The aim is to find the biaxial strain in the (0001) plane at which TiSe2 (P6_3mc) has a mean nearest-neighbour distance of 2.525 Å (within 0.001 Å), using r2SCAN+D3(BJ) calculations carried out with VASP. Only the settings -3, -2, -1 and 0 % were accessible in the calculations.

The search begins at 0 %, where the result is 2.546 Å. So far the result is too high, and stretching a crystal usually moves its atoms apart. The search therefore moves to -1 %, where the value is 2.538 Å.

The linear estimate based on the last two runs is about -2.6 %. Running at the nearest available setting, -3 %, yields 2.525 Å. With this value inside the tolerance, the search is complete.